For Al12CuIr3 (Pmm2), the pressure is sought at which the lattice parameter b comes to 7.5417 Å (within 0.0080 Å). The runs use r2SCAN in VASP 6.6.1. Runs are possible only at the following settings: 0, 2.5, 5 and 10 GPa.

The first run, at 0 GPa, gives 7.6994 Å.

5 GPa is chosen next, because the value is too high and pressure usually shortens the lattice parameters. It gives 7.6158 Å.

A linear estimate from the last two runs gives about 9.4 GPa. The next run uses the nearest setting, 10 GPa, and gives 7.5430 Å.

This lies within the tolerance of the target, so no further run is needed. Total: three runs.